A search was made for the share of Zn replaced by Ga at which the lattice parameter a of LiZnP (half-Heusler) equals 5.715 Å to within 0.004 Å, using PBE+D3 as implemented in SIESTA. Calculations are available only at 0, 6.25, 12.5 and 25 %, so the search is confined to these settings.

The search begins at 0 %, where the value is 5.697 Å. With the first run placed at one end of the range of settings and its result too low, the remaining candidates all lay on one side, and the following run, at 6.25 %, gave 5.712 Å. This lies within the tolerance, and the search ended there.